Mg2FeH6 (Fm-3m): determination of the pressure required for a specified elastic constant C12

The aim is to establish, by PBEsol calculations in VASP 6.6.1, the pressure at which the elastic constant C12 of Mg2FeH6 (Fm-3m) equals 64.3 GPa to within 3.0 GPa. Only the settings 0, 5, 10 and 20 GPa are available for calculation.

The initial run was made at 10 GPa and gave 70.7 GPa. That is too high. To establish the direction, a second run at 20 GPa was made, giving 100.2 GPa.

The last step went the wrong way, so the next run was at 5 GPa, on the other side. It gives 55.9 GPa. The search ends without a match. Settings 5 GPa and 10 GPa are adjacent and bracket the target of 64.3 GPa, yet both fall outside tolerance. 10 GPa comes closest with 70.7 GPa, and linear interpolation places the target at roughly 7.8 GPa.